At which biaxial strain in the (100) plane does the minimum optical phonon frequency of Na4B2O5 (C2/c) come to 78.12 cm⁻¹, within 0.40 cm⁻¹? This is determined here by calculations with PBE, carried out in VASP. Runs can be performed at -1, 0, +1 and +2 %, and at no settings in between.

The search begins at +2 %, with a result of 72.83 cm⁻¹. The opening run sat at one end of the available settings, and the value it produced was too low. The remaining candidates all lie on one side, so 0 % comes next. Its result is 78.34 cm⁻¹. Since this falls within the tolerance, the search is finished.